We seek, among 11 crystals that contain bismuth, one with a Young's modulus of 133.5 GPa (tolerance 6.0 GPa). Candidates are calculated one by one with PBE in CP2K. From earlier calculations, the formation energies of the candidates are as follows.

```
candidate     structure  formation energy (eV/atom)
Al2InBi3           P3m1                       0.037
Li3Bi             Fm-3m                      -0.530
CuAuSnBi           P3m1                      -0.013
GaBiO3              R32                      -1.220
B3BiSbAs           P3m1                       0.513
Li6BiSb            R-3m                      -0.600
Bi4As            I4/mmm                       0.207
Bi5Sb3              R3m                       0.001
K2NbBiO6          Fm-3m                      -1.668
YPdBi      half-Heusler                      -0.951
Al4BiP3            Amm2                      -0.383
```

Earlier results suggest that, for crystals that contain bismuth, a higher formation energy usually comes with a lower Young's modulus, so we choose accordingly. We begin with CuAuSnBi, which gives 61.1 GPa. Too low, so YPdBi is tried next, with its lower formation energy of -0.951 eV/atom. Result: 98.2 GPa. Since the value falls short of the target, we choose a lower formation energy: GaBiO3 (-1.220 eV/atom), which gives 127.4 GPa. Too low. We therefore take K2NbBiO6, whose formation energy is lower (-1.668 eV/atom), and obtain 199.4 GPa. Conclusion: the search, which took four runs, did not turn up a suitable crystal. By the guiding rule and the values obtained, the formation energy ought to lie between -1.668 eV/atom and -1.220 eV/atom. No untried candidate is in that range. The result nearest to it came from GaBiO3, at 127.4 GPa.